Sought: the biaxial strain in the (11-20) plane at which Sc2In (P6_3/mmc) has a mean nearest-neighbour distance of 2.9872 Å, within 0.0010 Å. Calculated with PBE in CP2K. The available settings are limited to -0.5, 0, +0.5 and +1 %.

Starting at +1 % gives 3.0072 Å. The current value is too high. It is known that stretching a crystal usually moves its atoms apart. The next setting is therefore 0 %, giving 2.9970 Å. Going further, to -0.5 %, gives 2.9871 Å. This is within the tolerance. The search is complete after three runs. Interpolation between the runs puts exactly 2.9872 Å at about -0.495 %.